**Finding the pressure that gives Ru (hcp) a chosen Fermi velocity**

This section asks what pressure brings the Fermi velocity of Ru (hcp) to 7.066 ×10⁵ m/s. A tolerance of 0.010 ×10⁵ m/s applies, and the calculations use WC in SIESTA 5.4.2. The accessible settings are limited to 0, 2, 4, 6 and 8 GPa.

The initial run is made at 0 GPa and gives 6.913 ×10⁵ m/s.

The opening run, at an outermost setting, returned a value below the target. All remaining candidates lie on one side of it. The search continues with 2 GPa, which gives 6.965 ×10⁵ m/s.

Fitting a straight line through the last two runs suggests about 5.9 GPa. At 6 GPa, the nearest available setting, the value is 7.061 ×10⁵ m/s.

With this value the target is reached within the tolerance. The search is complete.